The minimum direct gap of SrHfO3 (I4/mcm) is to be brought to 5.839 eV, within 0.008 eV, by choosing the strain along [100] under uniaxial stress. Calculations use HSE06@PBE in GPAW. All crystal structures had previously been relaxed using PBE. Only the settings 0, +0.75, +1.5 and +2.25 % are available for calculation.

The first run, at 0 %, gives 5.886 eV.

A value that is too high at the end of the range leaves only one direction open. This was the case for the first run. The next run used +1.5 %. The calculation gave 5.782 eV.

The last two runs, joined by a straight line, point to about +0.68 %. The closest available setting, +0.75 %, gives 5.834 eV.

This result matches the target of 5.839 eV within the tolerance. The search ends here, after three runs.